Our aim was to locate the thickness of a film with (0001) faces at which Li (R-3m) has a mean nearest-neighbour distance of 3.057 Å, allowing a deviation of 0.002 Å, and we did this through a series of PET-MAD-S 1.6 calculations in UPET. The set of settings we were able to run comprises 5, 7.4, 14.9 and 22.3 Å and nothing else.

The search opened with a run at 22.3 Å, which gave 3.062 Å. After the first run, made at an extreme of the range, came out too high, the direction of the search was fixed, and the following run at 7.4 Å produced 3.019 Å. The results at 7.4 Å and 22.3 Å lie on either side of the target, so we continued at 14.9 Å, between them, obtaining 3.058 Å. The result matches the target of 3.057 Å within the tolerance, and with three runs made the search was finished.

The following table gathers the runs covered so far and keeps them in the order in which they were done.

```
thickness (Å)  mean nearest-neighbour distance (Å)
22.3                                         3.062
7.4                                          3.019
14.9                                         3.058
```